## Biaxial strain in the (0001) plane as a route to a target volume per atom in InGaZnO4 (R3m)

At what biaxial strain in the (0001) plane does the volume per atom of InGaZnO4 (R3m) reach 11.874 Å³ within 0.020 Å³? Runs with PBE+D3(BJ) in CP2K 2026.2 settle this. Calculations are available only at -1.5, -0.75, 0, +0.75 and +1.5 %, so the answer must be chosen from these settings.

Starting at -0.75 % gives 11.980 Å³. The value so far is too high. Since stretching a crystal usually gives it more volume, the next run uses -1.5 %, which gives 11.884 Å³. At -1.5 %, the result of 11.884 Å³ is close enough to 11.874 Å³. In total the search took two runs.